Search over biaxial strain in the (010) plane for the band gap of MgAl2S4 (Pnma)

Search over biaxial strain in the (010) plane for MgAl2S4 (Pnma). Goal: band gap = 4.001 eV within 0.010 eV. Runs: HSE06@PBE, GPAW 26.7.0. Crystal structures were relaxed with PBEsol before these calculations. Runs are available only at 0, +0.75, +1.5 and +2.25 %.

At +1.5 %: 3.923 eV.

Below target, direction unknown from one point. Second run at +0.75 % gives 3.997 eV. The result is close enough to 4.001 eV. Search ends.